# Controlling the in-plane stress of ZrO2 (P4_2/nmc) through the biaxial strain in the (001) plane

A search was made for the biaxial strain in the (001) plane at which the in-plane stress of ZrO2 (P4_2/nmc) equals 14.589 GPa to within 2.000 GPa, using r2SCAN+SOC as implemented in the unnamed code. Calculations are available only at -3, -1.5, +1.5 and +3 %, so the search is confined to these settings.

The value obtained at -3 %, the starting point, is -18.882 GPa.

Because more stretching needs more tensile stress, a result that is too low points to the side of the range where -1.5 % lies, and the run at that setting gave -9.056 GPa.

A straight line through the last two results reaches the target at about +2.1 %. The nearest available setting is +1.5 %, which gives 8.260 GPa.

A linear estimate based on the two most recent runs places the target near +2.6 %, so the next calculation is made at +3 %, the closest available setting. It yields 15.678 GPa.

This is close enough to the target of 14.589 GPa, and the search ended after four runs.

The complete series of runs, in the order in which it was carried out, is given in the following table.

| strain (%) | in-plane stress (GPa) |
|---|---|
| -3 | -18.882 |
| -1.5 | -9.056 |
| 1.5 | 8.260 |
| 3 | 15.678 |